The aim is to find the biaxial strain in the (0001) plane at which W5Ge3 (P6_3/mcm) has a mean nearest-neighbour distance of 2.557 Å, to within 0.001 Å. The runs use PBEsol in the unnamed plane-wave code. We can only run the calculations at 0, +0.75, +1.5 and +2.25 %.

The first run, at 0 %, gives 2.549 Å. Because stretching a crystal usually moves its atoms apart and the current value is too low, the next setting to try is +0.75 %. This yields 2.557 Å. That is within the tolerance, and the search ends after two runs.